This section looks for the biaxial strain in the (0001) plane that brings the volume per atom of ZrTiS4 (P-3m1) to 18.285 Å³ within 0.080 Å³. Each run is an LDA calculation in CP2K. The settings we are able to run are -2.4, -1.2, 0, +1.2 and +2.4 %, and no others.

The first run, at 0 %, gives 19.052 Å³. A value that is too high has to be corrected, and because stretching a crystal usually gives it more volume, the correction means going to −1.2 %. That run gives 18.640 Å³.

From the last two runs, a linear estimate puts the target at roughly −2.2 %. We run at −2.4 %, as close as we can get, and obtain 18.294 Å³. That falls within the tolerance, so the search is finished.